Tuning the lattice parameter c of Zr2TiPb3O9 (Amm2) by pressure

We search for the pressure that brings the lattice parameter c of Zr2TiPb3O9 (Amm2) to 5.7936 Å ± 0.0060 Å, using PET-MAD-S 1.6 in UPET. No settings other than 0, 2, 4 and 6 GPa can be run.

At 0 GPa, the first calculation yields 5.9125 Å. The current value is too high. It is known that pressure usually shortens the lattice parameters. Accordingly, 4 GPa comes next and yields 5.8320 Å. A straight line through the last two runs reaches the target at about 5.9 GPa. The nearest available setting is 6 GPa, which gives 5.7973 Å. That matches the target of 5.7936 Å within the tolerance, and the search stops here.